## Finding a crystal with a chosen band gap among crystals with the zinc-blende structure

Which of these 12 crystals with the zinc-blende structure has a band gap of 1.478 eV, within 0.070 eV? We calculate the band gap for one candidate at a time, using PBEsol+D3(BJ) in GPAW. Before these calculations, the crystal structures had been relaxed with a different method, r2SCAN. The table below lists the mean atomic mass of each candidate, which we already know.

```
candidate  mean atomic mass (u)
GaSb                       95.7
InP                        72.9
BeSe                       44.0
GaP                        50.3
CuBr                       71.7
CdTe                      120.0
HgS                       116.3
GaAs                       72.3
InSb                      118.3
ZnSe                       72.2
CdSe                       95.7
GaN                        41.9
```

To choose well, we use what earlier results show for crystals with the zinc-blende structure, namely that a higher mean atomic mass mostly comes with a smaller band gap. We begin with ZnSe, and the result is 1.180 eV. Too low. So we look for a lower mean atomic mass and choose GaP, at 50.3 u. Its result is 1.486 eV. This crystal meets the target of 1.478 eV, so no more candidates need to be checked. In total the search took two runs.